### The transverse strain of NiSi2 (fluorite) as a function of the strain along [001] under uniaxial stress

This section asks which strain along [001] under uniaxial stress gives NiSi2 (fluorite) a transverse strain of -0.5 %, within 0.1 %. Each run is an RPBE calculation in Quantum ESPRESSO. We can run calculations at -2.4, -1.2, +1.2 and +2.4 %, and at no other settings.

The first run, at +2.4 %, gives -0.9 %.

It is well established that a crystal that is stretched in one direction usually shrinks across it. With the current value too low, the sensible next choice is -1.2 %, and it yields 0.5 %.

From a linear estimate based on the last two runs, the target lies at about +1.4 %. Running at +1.2 %, the nearest available setting, yields -0.5 %.

With the result inside the tolerance around the target of -0.5 %, the search is complete.